**Finding the biaxial strain in the (0001) plane that gives HfSi2GeO8 (P3) a chosen in-plane stress**

At what biaxial strain in the (0001) plane is the in-plane stress of HfSi2GeO8 (P3) equal to −0.4 GPa, within 0.1 GPa? r2SCAN calculations in VASP give the answer. The search is limited to -1.6, -0.8, +0.8 and +1.6 %, as runs at other settings are not possible.

Starting at +1.6 % gives 0.6 GPa. The value so far is too high. Since more stretching needs more tensile stress, the next setting is −0.8 %. It gives −0.3 GPa. The result lies within the tolerance, so no further run is needed.